The question addressed by these PBE+D3 calculations in GPAW 26.7.0 is at which thickness of a film with (11-20) faces the ionisation energy of MgGeN2 (P3m1) equals 5.209 eV, within a tolerance of 0.020 eV. The calculations start from structures that had previously been relaxed with PBEsol. Runs can be performed at 4.8, 6.4, 8 and 9.6 Å, and at no settings in between.

A first calculation at 9.6 Å returns 4.799 eV. The opening run sat at one end of the available settings, and the value it produced was too low. The remaining candidates all lie on one side, so 6.4 Å comes next. Its result is 5.036 eV.

The result moved toward the target without reaching it, and we continue to 4.8 Å, which yields 5.206 eV. The result lies within the tolerance, and the search is complete after three runs.